# Biaxial strain in the (0001) plane needed to reach a target minimum optical phonon frequency for Y (hcp)

Sought here is the biaxial strain in the (0001) plane that gives Y (hcp) a minimum optical phonon frequency of 88.49 cm⁻¹ within 0.50 cm⁻¹. The values come from r2SCAN in GPAW. At settings other than -2, -1, 0, +1 and +2 %, no runs can be done.

The search begins at 0 %, with a result of 86.83 cm⁻¹. That is too low, and one run does not show which way to go, so a second run follows at +2 %. It gives 90.14 cm⁻¹. A straight line through the last two runs reaches the target at about +1.0 %. The nearest available setting, +1 %, gives 88.76 cm⁻¹. This falls within the tolerance, so the search for 88.49 cm⁻¹ ends with three runs.